**Adjusting pressure to set the lattice parameter c of YScO3 (R-3c)**

Objective: find the pressure at which the lattice parameter c of YScO3 (R-3c) reaches 13.742 Å within 0.010 Å. Each run is a MACE-MPA-0 calculation in MACE. Runs are available only at the following settings: 0, 1.5, 3, 4.5 and 6 GPa.

The first run is made at 1.5 GPa and gives 13.668 Å. The current result is too low. It is known that pressure usually shortens the lattice parameters. Accordingly, 0 GPa is chosen next. Result: 13.744 Å. The tolerance is met. No further runs are made. Between the calculated points, 13.742 Å would be reached near 0.04 GPa, as obtained by interpolation.